## How to search crystals that contain oxygen for a target density

Among 11 crystals that contain oxygen, we look for one whose density comes to 6.33 g/cm³, allowing 0.10 g/cm³ either way. We calculate the density with PBE in the unnamed plane-wave code, one crystal at a time.

The table below lists the mean atomic mass of each candidate, which is already known:

| candidate | mean atomic mass (u) |
|---|---|
| MgZn3Cd2O6 (P31m) | 45 |
| Ba3SrSn4O12 (P-42m) | 58 |
| KAgO (R3m) | 54 |
| Zr3TiO8 (Amm2) | 37 |
| K2Nb2Se3O3 (R3m) | 55 |
| NaCuO2 (C2/m) | 30 |
| InB3O6 (C2) | 24 |
| ZrHfO4 (C2/m) | 56 |
| SiO2 (P6_422) | 20 |
| TaVO5 (C2/m) | 45 |
| HfCo2WO8 (Amm2) | 51 |

When we choose among the candidates, a pattern from earlier results helps. In crystals that contain oxygen, those with a higher mean atomic mass mostly also have a higher density. The first candidate is MgZn3Cd2O6. Its density comes out as 5.47 g/cm³. Too low, so next comes KAgO with a higher mean atomic mass of 54 u, giving 4.40 g/cm³. The result for KAgO moved away from the target, against the rule of thumb. So the mean atomic mass is not all that matters here. We continue the search. Since the value is too low, a crystal with a higher mean atomic mass is chosen next. This is Ba3SrSn4O12, with 58 u, and it gives 6.73 g/cm³. Joining the last two results with a straight line points to a mean atomic mass near 57 u. We choose ZrHfO4, whose mean atomic mass of 56 u is closest, and get 6.39 g/cm³. This lies close enough to 6.33 g/cm³, so the search ends with this crystal after four runs.